The question is at which biaxial strain in the (0001) plane the strain normal to the plane of SiP2O7 (P6_3/m) comes to -0.40 %, within 0.05 %. It was answered by calculations with PBEsol using VASP. No settings other than -2, -1, +1 and +2 % can be used in the calculations.

The search was begun at -1 %, where 0.29 % was obtained.
Because a crystal that is stretched in a plane usually gets thinner across it, a value that is too high indicates on which side the next setting should lie. Accordingly, +1 % was tried, with a result of -0.28 %.
Continuing in the same direction, a run was made at +2 %, which yielded -0.54 %.
No setting was found to meet the target. Results for +1 % and +2 %, which are adjacent among the available settings, enclose -0.40 %, yet both lie outside the tolerance. Linear interpolation places the target near +1.5 %. The closest result, -0.28 %, was obtained for +1 %.

The table below gives every run in the sequence in which it was carried out.

```json
[
  {"strain (%)": -1, "normal strain (%)": 0.29},
  {"strain (%)": 1, "normal strain (%)": -0.28},
  {"strain (%)": 2, "normal strain (%)": -0.54}
]
```